We sought the biaxial strain in the (001) plane at which the density of CdS (rock salt) reached 5.610 g/cm³ to within 0.020 g/cm³, using MACE-MPA-0 calculations in MACE. Only the settings 0, +1.5, +3 and +4.5 % were accessible to the calculations.

We started at 0 %, which gave 5.749 g/cm³.

+3 % came next and gave 5.558 g/cm³. It was chosen because the value had been too high and stretching a crystal usually lowers its density.

Following a straight line through the previous two runs to about +2.2 %, we ran at the nearest setting, +1.5 %, and obtained 5.654 g/cm³.

The target of 5.610 g/cm³ fell between the results of two adjacent settings, +1.5 % and +3 %. Neither was within the tolerance, so the search found no setting. The closest result, 5.654 g/cm³, came from +1.5 %. A linear estimate placed the target near +2.2 %.

The following table records each run in the sequence in which it was performed.

```
strain (%)  density (g/cm³)
0                     5.749
3                     5.558
1.5                   5.654
```